We seek the pressure at which the band gap of MoTeSe (P6_3mc) reaches 0.314 eV within 0.020 eV, using calculations with rev-vdW-DF2 in VASP. Runs exist for 0, 2, 4 and 8 GPa and for no other setting.

The first run, at 0 GPa, gives 0.644 eV.

The first run used an extreme setting and gave a value above the target, so only settings on one side remain. The next is 4 GPa, which gives 0.447 eV.

From a straight line through the last two results, the target lies at about 6.7 GPa. We run at 8 GPa, the nearest setting available, and obtain 0.328 eV.

The target of 0.314 eV is thus met within tolerance, after three runs.